The question here is at which biaxial strain in the (010) plane the strain normal to the plane of FeB4 (Pnnm) reaches 1.509 %, within 0.100 %, and we answer it with PBEsol calculations in VASP. We're limited here, because the only settings available for a run are -3, -1.5, +1.5 and +3 %.

First we try +1.5 %. That gives -0.556 %. What we have so far is too low. Physics helps here: a crystal that is stretched in a plane usually gets thinner across it. Following that, the next setting is -1.5 %, and it gives 0.681 %. Drawing a straight line through the last two points puts the target near -3.5 %, so we go to -3 %, the closest available setting, and get 1.482 %. At -3 % the result is 1.482 %, close enough to 1.509 %, and the search ends after three runs.